Candidates from a set of 9 nickel-doped crystals that contain iridium are calculated one at a time with PBEsol in the unnamed code, until one shows a change in volume per atom of −0.6 % within 0.1 %. We collect the distance to the site's neighbours of the candidates, taken from earlier calculations, in the following table.

| candidate | crystal structure | defect | mean distance to neighbours (Å) |
|---|---|---|---|
| TaIrSi | Pnma | Ni-doped, cell of 24 atoms | 2.354 |
| Ir3W | P6_3/mmc | Ni-doped, cell of 24 atoms | 2.701 |
| ZrHf4Ti2IrSi8 | Pm | Ni-doped, cell of 32 atoms | 2.605 |
| AlIr | CsCl type | Ni-doped, cell of 32 atoms | 2.532 |
| Ti2Al2RhIrRu2 | I4mm | Ni-doped, cell of 32 atoms | 2.776 |
| PaIr3 | P4/mmm | Ni-doped, +2.4% biaxial strain in the (001) plane, cell of 32 atoms | 2.862 |
| Ir3Mo | P6_3/mmc | Ni-doped, cell of 24 atoms | 2.696 |
| IrRuSi2 | P4/mmm | Ni-doped, cell of 32 atoms | 2.689 |
| Ir4SiGe3 | R3 | Ni-doped, cell of 32 atoms | 2.788 |

Earlier results for nickel-doped crystals that contain iridium show that those with a larger distance to the site's neighbours mostly have a larger change in volume per atom, and this trend guides the choice among the candidates.

We start with Ni-doped Ir3W, whose change in volume per atom comes out at −0.8 %. Being below the target, this points to a crystal with a larger distance to the site's neighbours, and Ni-doped Ir4SiGe3, at 2.788 Å, yields −0.1 %. Being above the target, this points to a crystal with a smaller distance to the site's neighbours, and Ni-doped Ti2Al2RhIrRu2, at 2.776 Å, yields −0.5 %. This crystal meets the requirement, and no further candidates need checking.